The question was at which volume per atom the band gap of NaI (zinc blende) reaches 4.40 eV, within 0.01 eV. We answered it with r2SCAN calculations in the unnamed code. Only the settings 41.813, 43.148, 44.482 and 45.816 Å³ were available for the runs.

The search began at 43.148 Å³. The result was 4.47 eV. The value was above the target. Since the direction was not yet known, we tried 41.813 Å³ next and got 4.53 eV. Drawing a straight line through the last two results put the target near 44.7 Å³. The closest setting we could use was 44.482 Å³. It gave 4.42 eV. This moved toward the target without reaching it, so we continued to 45.816 Å³. The result was 4.37 eV. Neither 44.482 Å³ nor 45.816 Å³ gave a result within the tolerance, although 4.40 eV lay between their results and no setting exists between them. The nearer one was 44.482 Å³, at 4.42 eV. Interpolating linearly gave roughly 45.0 Å³ for the target.